### Finding the strain along [1-100] under uniaxial stress that gives Al4Te2SeS (P3m1) the uniaxial stress I want

The question is at which strain along [1-100] under uniaxial stress the uniaxial stress of Al4Te2SeS (P3m1) reaches 1.5 GPa, within 0.2 GPa, and PBE+D3(BJ) calculations in VASP are used to find it. Runs are only possible at -2, -1, +1 and +2 %, so the answer has to come from one of those settings.

The search begins at +1 %, which gives 0.7 GPa.

At this point the result is too low. We know that more stretching needs more tensile stress, so the search moves to +2 %, and that run gives 1.5 GPa.

The result is within the tolerance, which ends the search after two runs.